Matching a target transverse speed of sound within crystals of space group P3m1

Among 14 crystals of space group P3m1, we look for a transverse speed of sound of 3.133 km/s, within 0.100 km/s, by computing one candidate at a time with PET-OMAD-S in UPET.

Earlier calculations provide the volume per atom of each candidate, listed in the following table.

| candidate | volume per atom (Å³) |
|---|---|
| Al2GaIn3Sb6 | 31.7 |
| MgPbAs2 | 28.9 |
| Zr2HfC2N | 12.3 |
| ZnCdO2 | 13.9 |
| Al6Sb2AsP3 | 23.5 |
| ScCuS2 | 17.5 |
| Hf2VCN2 | 10.6 |
| Sn2PbSe2S | 26.1 |
| Cd8Te3SeS4 | 28.5 |
| ZrNb2Mo3N6 | 10.4 |
| In3AsP2 | 26.3 |
| MgZnHgTe3 | 31.9 |
| CuAuSnBi | 21.7 |
| AlIn3Sb3P | 30.7 |

The choice of candidates follows a trend seen in earlier results for crystals of space group P3m1. In these, a larger volume per atom usually comes with a lower transverse speed of sound.

Cd8Te3SeS4 comes first, with a calculated transverse speed of sound of 1.529 km/s.

The result lies below the target, which points to ScCuS2 with its smaller volume per atom of 17.5 Å³. It yields 3.123 km/s.

With this result inside the tolerance, the search identifies this crystal and concludes after two runs.